## Matching a prescribed density within crystals that contain selenium

Calculations with PBE in GPAW 26.7.0, carried out for one candidate at a time, are used to find which of 17 crystals that contain selenium has a density of 7.8 g/cm³ within 0.2 g/cm³. The following table gives the known mean atomic mass of every candidate.

```
candidate      structure  mean atomic mass (u)
CdSnSeS             Pmm2                 85.54
ZnCd3Te2SeS           Cm                 96.11
NaSbSe2            Fd-3m                 75.67
HgPb2Te2Se          I4mm                158.19
K2ZrZnSe4          F-43m                 68.84
Mg4Te3Se           P-4m2                 69.87
TaFeSe4             Cmmm                 92.11
Ba4TeSe3           Pm-3m                114.23
NaAgBi2P4Se12         P1                 81.02
ZnHgSeS             P3m1                 94.25
ZnCd3Se3S             Pm                 83.95
SiPb3Se             P3m1                145.73
Hg2SeS            P6_3mc                128.05
TaCdSe2            P-6m2                112.83
Cd2HgTe2Se          P3m1                126.60
ScAgSe2         I4_1/amd                 77.69
Cd4Hg2Se5S          P3m1                106.48
```

In earlier work on crystals that contain selenium, crystals with a higher mean atomic mass were mostly found to have a higher density. The search uses this tendency to select candidates.

1. For the first candidate, Cd4Hg2Se5S, the calculation gives 6.0 g/cm³.
2. A result below the target calls for a crystal with a higher mean atomic mass. The next candidate, SiPb3Se (145.73 u), gives 7.7 g/cm³.

This crystal thus meets the target of 7.8 g/cm³ within the tolerance and ends the search after two runs.